## Screening single layers for a target effective electron mass

Among 9 single layers, we look for an effective electron mass of 0.126 mₑ, allowing 0.020 mₑ. Candidates are calculated one after another with PBE in GPAW. Structural relaxation was done separately, with PBEsol.

From earlier calculations, the candidates have the following values of band gap.

```
candidate    band gap (eV)
GaIn2Sb3S9           1.053
Hf2SnO6              3.419
Ga3As3H2             0.826
Ga3P3H2              1.446
AgBiCl4              1.524
Bi2Sb2Te5Se          0.677
Mo3Se2S4             1.712
HgSbSeS2             1.059
Ge5SnTe3Se3          0.661
```

We are guided by a trend from earlier results for single layers: a larger band gap mostly comes with a larger effective electron mass. Starting with Hf2SnO6, we obtain an effective electron mass of 0.674 mₑ. The result is above the target. Next is AgBiCl4, with a smaller band gap of 1.524 eV, giving 0.553 mₑ. The value is above the target. The next candidate should have a smaller band gap. Ge5SnTe3Se3 has 0.661 eV, and it gives 0.112 mₑ. This is the crystal we were after, which completes the search.